The task is to find, among 11 crystals with the rock-salt structure, a crystal whose lattice parameter a is 6.1094 Å, allowing a deviation of 0.0500 Å. We calculate the candidates one after another with BLYP+D4 in VASP 6.6.1. We already know the mean atomic mass of all candidates. It is listed below.

```
candidate  mean atomic mass (u)
ZrB                        51.0
TlF                       111.7
EuS                        92.0
PbS                       119.6
PbSe                      143.1
MgS                        28.2
PbTe                      167.4
SnTe                      123.2
TiTe                       87.7
BaS                        84.7
HgTe                      164.1
```

Earlier results for crystals with the rock-salt structure show that those with a higher mean atomic mass mostly have a larger lattice parameter a. We use this trend to guide our choice.

A first calculation is made for SnTe. The result is 6.3962 Å. The result lies above the target. We therefore turn to EuS, which has a lower mean atomic mass of 92.0 u, and obtain 5.8364 Å. Assuming a straight line through the two most recent points, the target should correspond to a mean atomic mass of about 107.2 u. We therefore calculate TlF, whose mean atomic mass of 111.7 u is closest, and obtain 5.7342 Å. This is a step in the wrong direction, although the rule of thumb suggested otherwise. The mean atomic mass is clearly not all that counts, as the case of TlF shows. Since the value is too low, the next candidate should have a higher mean atomic mass. We take PbS (119.6 u) and find 6.1277 Å. Since the value lies within the tolerance, this is the crystal we set out to find. In total the search required four runs.